Our target is a work function of 5.2 eV, within 0.1 eV, among 10 films with (100) faces. Candidates are calculated one at a time with PBEsol in VASP 6.6.1. The mean nearest-neighbour distance of each candidate is known from earlier calculations and is listed below.

| candidate | crystal structure | film | mean nearest-neighbour distance (Å) |
|---|---|---|---|
| LiSnSb(100) | Cmc2_1 | 4.3 Å | 2.77 |
| Sn4SO7(100) | – | 11 Å, S at the surface | 2.10 |
| CuSnO2(100) | P4/nmm | 7.6 Å | 2.01 |
| Nb2Mo3(100) | C2/m | 19.4 Å | 2.66 |
| NbNi3(100) | Pmmn | 8.4 Å | 2.48 |
| Ni3Ru(100) | Pmmn | 6.2 Å | 2.45 |
| NiCuAgSn(100) | Pmn2_1 | 8.7 Å | 2.59 |
| Ga2InSb2As(100) | I-4m2 | 5.5 Å | 2.77 |
| MgZnAg6(100) | – | 8 Å, Zn at the surface | 2.77 |
| Sc2InFeNi(100) | – | 7 Å, Fe at the surface | 2.54 |

Among films with (100) faces, a larger mean nearest-neighbour distance has mostly gone together with a smaller work function in earlier results. This trend guides which candidate we try next.

1. The first candidate is NiCuAgSn(100), with a work function of 4.6 eV.
2. Since the value is too low, the next candidate should have a smaller mean nearest-neighbour distance. We chose Ni3Ru(100), with 2.45 Å, and found 5.2 eV.

This is within the tolerance of the target value, so this crystal is the one we were looking for, found after two runs.